## Identifying, among crystals that contain tungsten, a crystal with the required volume per atom

Which of 13 crystals that contain tungsten attains a volume per atom of 12.274 Å³, within a tolerance of 0.400 Å³? Candidates are calculated in turn, at the LDA level in VASP. Each candidate's mean atomic mass is known from the outset and appears in the table that follows.

| candidate | structure | mean atomic mass (u) |
|---|---|---|
| Ta3Ru5W2 | P4/mmm | 141.6 |
| ZrWN | Cm | 96.4 |
| Ti3WO8 | Cm | 38.0 |
| WO3 | P4/nmm | 58.0 |
| NiW3 | Fm-3m | 152.6 |
| TaW2 | Fmmm | 182.9 |
| WTeS | P-6m2 | 114.5 |
| Cu4WO4 | I4/mmm | 55.8 |
| WTeS | P6_3mc | 114.5 |
| V4WMoO16 | C2 | 33.6 |
| CoCuW | P3_112 | 102.1 |
| WMoSi3Ge | P4mm | 72.8 |
| TaV2W3 | Cmmm | 139.1 |

Among crystals that contain tungsten, a higher mean atomic mass has generally gone together with a larger volume per atom in earlier results. The search makes use of this.

The calculation for Ta3Ru5W2, the first candidate, yields 14.880 Å³.

The value lies above the target, and CoCuW, whose mean atomic mass of 102.1 u is lower, is tried next. The result is 12.065 Å³.

This crystal therefore meets the requirement, and the search is complete.